Using MACE 0.3.16 with MACE-MPA-0, candidates from 8 crystals that contain yttrium are calculated one by one until the elastic constant C13 matches 97 GPa within 3 GPa.

Earlier calculations give the mean nearest-neighbour distance of each candidate, listed in the table below.

```
candidate	structure	mean nearest-neighbour distance (Å)
YPbPSe	P4/mmm	2.96
Y2GaInO6	P-6m2	2.08
Y2SeO2	P-3m1	2.43
KYNb2O6	P4/mmm	2.18
Y4Sb2O	I4/mmm	2.69
YAlRu3Si	P6_3/mmc	2.58
LuYBiP	R3m	2.88
YTiO3	R-3c	2.07
```

Earlier results for crystals that contain yttrium show that those with a larger mean nearest-neighbour distance mostly have a lower elastic constant C13, and this guides the choice. The first candidate is Y2SeO2, with an elastic constant C13 of 54 GPa. With the value below the target, Y2GaInO6 is chosen for its smaller mean nearest-neighbour distance of 2.08 Å. It yields 127 GPa. The last two results, joined by a straight line, point to a mean nearest-neighbour distance of about 2.22 Å. Of those left, KYNb2O6 with 2.18 Å is nearest. It yields 102 GPa. No untried candidate has a mean nearest-neighbour distance between 2.18 Å and 2.43 Å, which is where the results so far and the search rule place the wanted crystal. With that, the search is over after three runs. The nearest value came from KYNb2O6: 102 GPa.